Here we have 8 films that contain aluminium, and we look for one with an electron affinity of 3.827 eV, within 0.040 eV. The electron affinity is calculated for one candidate at a time with optB88-vdW in VASP. A different method, PBEsol, was used earlier to relax the crystal structures.

The table below lists the band gap for each candidate, taken from earlier calculations.

```
candidate           crystal structure                    film  band gap (eV)
AlGa2As3(010)                    Imm2                  18.1 Å            0.9
Al3B5As2N10(11-20)                  –  7 Å, As at the surface            2.2
Al3B5Sb2N10(11-20)                  –  7 Å, Sb at the surface            2.1
AlBN2(010)                         Cm                   4.1 Å            1.3
GaAlAs2(11-20)                    R3m                  16.0 Å            1.0
Al2CO(11-20)                    P-6m2                   5.2 Å            1.7
GaAlN2(110)                    P4/mmm                  16.6 Å            0.8
Al2In3SbAs4(010)                   Cm                   8.5 Å            1.1
```

Here is a helpful pattern from earlier results: among films that contain aluminium, the electron affinity mostly falls as the band gap rises. So we let the band gap guide our choice. First we calculate Al2CO(11-20) and get an electron affinity of 3.373 eV. Since the result is too low, the next candidate should have a smaller band gap. We take Al2In3SbAs4(010) (1.1 eV) and get 4.157 eV. A straight line through the last two results puts the target at a band gap of about 1.4 eV. Of the crystals left, AlBN2(010) comes nearest, with 1.3 eV, and it gives 3.833 eV. This crystal matches the target of 3.827 eV, so we are done after three runs.